Using SIESTA 5.4.2 and AM05, we look for the biaxial strain in the (100) plane at which the calculated volume per atom of Ni3PtSi2Ge2 (Pm) equals 13.59 Å³, allowing a deviation of 0.02 Å³. Only 0, +1.2, +2.4 and +3.6 % are available as settings for the runs, and any answer must be chosen from among them.

At 0 %, where we start, the calculation gives 13.27 Å³. Our current result is too low, and we know that stretching a crystal usually gives it more volume. This tells us which side of the range to search, and the next run, with +2.4 %, gives 13.60 Å³. This result is within the tolerance, which completes the search.